We go through 15 crystals that contain palladium one at a time, computing the elastic constant C11 with MACE-MPA-0 in MACE 0.3.16, until one lands within 8.00 GPa of 281.22 GPa.

Earlier calculations supply the formation energy of the candidates. They appear in the following table.

\begin{tabular}{lr}
\hline
candidate & formation energy (eV/atom) \\
\hline
CoPdGe (P3m1) & 0.0012 \\
Pd3RuSi3Ge (R3) & -0.4508 \\
CuPdIr4 (P4/mmm) & 0.7512 \\
Co6PdPtSi8 (R3) & -0.5156 \\
Co2PdIrSi8 (P4/mmm) & -0.4163 \\
Hf2Al3Pd (R-3m) & -0.6393 \\
Fe2Co2Pd (R3m) & 0.1024 \\
Co3Pd (Cu3Au type) & 0.0732 \\
SrPd4O8 (R-3m) & -0.9294 \\
Cr2PdRuP4 (P-3m1) & -0.4120 \\
InCuPd (P3m1) & -0.2174 \\
InAuPdSn (P3m1) & -0.3598 \\
FeCo2Ni4Pd (P-4m2) & 0.0039 \\
NaPd2O3 (R-3m) & -0.8925 \\
Sc2Al3Pd3 (P-4m2) & -0.7162 \\
\hline
\end{tabular}

Within crystals that contain palladium, earlier results show that a higher formation energy mostly means a higher elastic constant C11. The search relies on this rule for these crystals only.

1. First candidate: CoPdGe. Its elastic constant C11 comes out at 156.61 GPa.
2. The result lies below the target. Next is Fe2Co2Pd, whose formation energy is higher (0.1024 eV/atom), and it yields 299.78 GPa.
3. From the last two results, a straight line places the target at a formation energy of about 0.0893 eV/atom. Co3Pd, with 0.0732 eV/atom, lies closest and yields 282.41 GPa.

This is the crystal we want, and the search ends.